Determination of the pressure yielding a specified lattice parameter a for AgAuSb2 (Cmmm)

A lattice parameter a of 3.0534 Å, within 0.0002 Å, was sought for AgAuSb2 (Cmmm) by varying the pressure. All runs were performed with LDA in VASP. The settings available for the runs are limited to 0, 1.5, 3 and 4.5 GPa.

The first run, at 0 GPa, gave 3.0718 Å. Because pressure usually shortens the lattice parameters, a value that is too high indicates on which side the next setting should lie. Accordingly, 1.5 GPa was tried, with a result of 3.0614 Å. A linear estimate from the last two runs places the target near 2.7 GPa. The run was made at 3 GPa, the closest setting available, and gave 3.0539 Å.

Continuing in the same direction, a run was made at 4.5 GPa, which yielded 3.0533 Å. As this falls within the tolerance, no further settings were examined. Interpolation between the runs places exactly 3.0534 Å at about 4.25 GPa.